The question was which of 9 crystals that contain tellurium came to a minimum direct gap of 1.29 eV, within 0.05 eV. Candidates were calculated one after the other with LDA in PySCF 2.15.1. Before these runs, the structures had been relaxed using r2SCAN+D3(BJ). Candidates, with their mean atomic mass already known:

```
candidate,structure,mean atomic mass (u)
MoTeS,P6_3mc,85.20
Bi2Te2Se,R-3m,150.43
Bi5SbTe5Se4,P3m1,141.37
MoTeS,R3m,85.20
Bi2Te2Se,Cm,150.43
Sb2Te2Se,R3m,115.54
W2TeSeS2,P3m1,106.40
BiSbTe3,R3m,142.71
Bi4Sb2Te9,C2/m,148.52
```

Among crystals that contain tellurium, a higher mean atomic mass had mostly gone with a smaller minimum direct gap in earlier results. The search was steered by this. The first crystal calculated was Sb2Te2Se, with a result of 0.37 eV. Too low, so a crystal with a lower mean atomic mass was taken next: MoTeS (P6_3mc) (mean atomic mass 85.20 u). It gave 1.41 eV. Since the value was too high, the next candidate needed a higher mean atomic mass. W2TeSeS2, at 106.40 u, was run and gave 1.32 eV. The value fell within the tolerance, so the search ended with this crystal.